Target: a density of 3.959 g/cm³ for Li2Ga2Se3S (Cm), within 0.007 g/cm³. I vary the biaxial strain in the (001) plane and calculate with PET-MAD-S 1.6, using UPET. The available settings are -1, 0, +1 and +2 %, and nothing in between.

At 0 % the result is 3.919 g/cm³. So far the result is too low. I know that stretching a crystal usually lowers its density. That points to -1 %, and there I got 3.961 g/cm³. That meets the target of 3.959 g/cm³, and I end the search.